Biaxial strain in the (0001) plane and the elastic constant C13 of GaBPN (P3m1)

For GaBPN (P3m1), we look for the biaxial strain in the (0001) plane at which the elastic constant C13 equals 67 GPa within a tolerance of 2 GPa. The answer is found by running PBEsol calculations in Quantum ESPRESSO at several settings. Runs can be carried out at -3, -1.5, 0, +1.5 and +3 % and at no other settings.

The initial run is made at 0 % and gives 50 GPa. This is too low, and a single run does not show which way to move, so a second run is made at +1.5 %, which gives 44 GPa. Drawing a straight line through the two most recent results puts the target at about -4.2 %. The closest setting that can be used is -3 %, which gives 67 GPa. That result lies close enough to the target of 67 GPa, and no further runs were needed.